In this example, the question is which of 9 crystals that contain tellurium has an effective electron mass of 0.034 mₑ, within 0.007 mₑ. We calculate the effective electron mass for one candidate at a time, using vdW-DF-C09 in SIESTA 5.4.2. Since the minimum direct gap of each candidate was calculated earlier, we can list it right away:

```
candidate	structure	minimum direct gap (eV)
Zn2TeSe	P3m1	0.7
Cd3TeSe2	I-4m2	0.5
Mg4SnTeSe4	R3m	1.5
Ge2Bi2Te4S	R3m	0.8
Ge2Sb2Te4S	R3m	0.5
Zn3TeSe2	I-4m2	1.0
MgPb2TeSe2	P-3m1	0.9
Zn2HgTe3	I-4m2	0.4
Mg3TeSe2	I-4m2	2.2
```

Since earlier results for crystals that contain tellurium show that a larger minimum direct gap mostly comes with a larger effective electron mass, the minimum direct gap gives us a hint about where to look.

As a first try, MgPb2TeSe2 gives 0.220 mₑ. That is too high, so next is a crystal with a smaller minimum direct gap: Zn2HgTe3, at 0.4 eV. It gives 0.036 mₑ. This crystal matches the target, which ends the search after two runs.